The task is to find, among 11 crystals that contain iodine, one with a formation energy of −0.6333 eV/atom, within 0.0500 eV/atom. Candidates are calculated one after another with PBEsol in GPAW.

For each candidate, the volume per atom is available from earlier calculations:

```
candidate,volume per atom (Å³)
CsPbI3 (Pnma),43.8
Cs2GeI3Cl3 (R3m),36.7
ScAs2S4I (P4/mmm),26.7
AgBiPI (R3m),25.8
CsNaPb2I6 (P4/mmm),48.6
CuBiPI (R3m),25.2
Rb2SnI6 (Fm-3m),41.8
Mg2AsI (R3m),31.2
Rb5PI2 (P4/mmm),60.7
AuBiPI (R3m),27.9
Cs2IBr (Pmma),42.3
```

For crystals that contain iodine, earlier results suggest that the formation energy is mostly lower where the volume per atom is larger. We use this as a guide.

Starting with AuBiPI, we obtain −0.1022 eV/atom.

Since the result is above the target, the next candidate should have a larger volume per atom. We choose Cs2GeI3Cl3 (36.7 Å³), which gives −1.2514 eV/atom.

We next take Mg2AsI, whose volume per atom of 31.2 Å³ is closest to the linear estimate of 32.0 Å³ from the last two results. It gives −0.6454 eV/atom.

This crystal meets the target within the tolerance, and no further candidates need to be checked.